# A wanted effective electron mass among crystals that contain oxygen: search notes

Aim: find which of 13 crystals that contain oxygen reaches an effective electron mass of 0.69 mₑ, give or take 0.02 mₑ. Method PBE+D3(BJ), program CP2K, one crystal at a time. The structures were relaxed beforehand with PBE, not with the method used here.

Table of band gap for the candidates, taken from earlier calculations:

```
candidate          band gap (eV)
ZnGeO3 (C2/c)              2.090
In2CdO4 (spinel)           0.907
Na7AgO4 (R-3m)             0.932
SrSn2PbO6 (Amm2)           1.164
GaInO3 (R32)               1.332
LaLuAl2O6 (Pmma)           4.176
Ga2CdO4 (spinel)           1.583
LuGa3O6 (Cm)               2.067
ZnGa2Cd2GeO8 (Cm)          0.564
Al3InO6 (R3)               3.471
Mg4SiSnO8 (F-43m)          3.066
ZnAlGaO4 (R3m)             1.735
Si2SnCO8 (C2)              2.902
```

In earlier results for crystals that contain oxygen, band gaps and effective electron masses mostly rise together, a larger band gap with a larger effective electron mass. That guides which candidate I try.

Run 1 is SrSn2PbO6, giving 0.52 mₑ. Since the value is too low, I pick ZnGeO3, whose band gap is larger at 2.090 eV. Result: 0.29 mₑ. ZnGeO3 does not follow the guide: its result is further off. So band gap is not the only thing that matters, and I continue. Since the value is too low, I pick LaLuAl2O6, whose band gap is larger at 4.176 eV. Result: 0.70 mₑ. That is the one. I stop here.